For Pt2Se3S (Cm), the strain normal to the plane is to be brought to -1.25 %, within 0.20 %, by choice of biaxial strain in the (100) plane. Each run is a calculation with PBE+D3(BJ) in VASP 6.6.1. Runs can be carried out at -1.6, -0.8, +0.8 and +1.6 % and at no other setting.

At -0.8 %, the first run yields 1.22 %. The current result is too high. It is known that a crystal that is stretched in a plane usually gets thinner across it. The search therefore moves to +1.6 %, which yields -2.21 %. The linear estimate from the last two runs is about +0.93 %. The next run is at the nearest setting, +0.8 %, and gives -1.14 %. This meets the target -1.25 % within the tolerance. The search ends, having taken three runs.